Among 10 crystals that contain ruthenium, one is sought whose net spin moment per atom equals 1.000 μB to within 0.040 μB. Candidates are calculated in turn with PBE, using VASP. Earlier calculations provide the density of states near the Fermi level for every candidate. These values are given in the following table.

| candidate | DOS within 0.2 eV of the Fermi level (states/eV per atom) |
|---|---|
| Co3Ru (C2/m) | 1.670 |
| Cr6CoRuN2 (P4/mmm) | 1.327 |
| RuH3 (R-3c) | 0.495 |
| MnRu3 (Cmmm) | 1.618 |
| TaRuC2 (P4/mmm) | 0.712 |
| CoRu4 (P-3m1) | 0.932 |
| KLaRu2O6 (P4/mmm) | 0.703 |
| Ca2TiRuO6 (I4/m) | 0.251 |
| Sc2AlRuO6 (R3) | 0.516 |
| ZrRuPb2O6 (P4/mmm) | 0.297 |

For crystals that contain ruthenium, previous results indicate that the net spin moment per atom is mostly larger where the density of states near the Fermi level is higher. The choice of the next candidate is based on this trend. Starting with Co3Ru, one obtains a net spin moment per atom of 1.043 μB. Since the value is too high, MnRu3 is calculated next, its density of states near the Fermi level (1.618 states/eV per atom) being lower. The result is 1.006 μB. This crystal is the one sought, and the search concludes after two runs.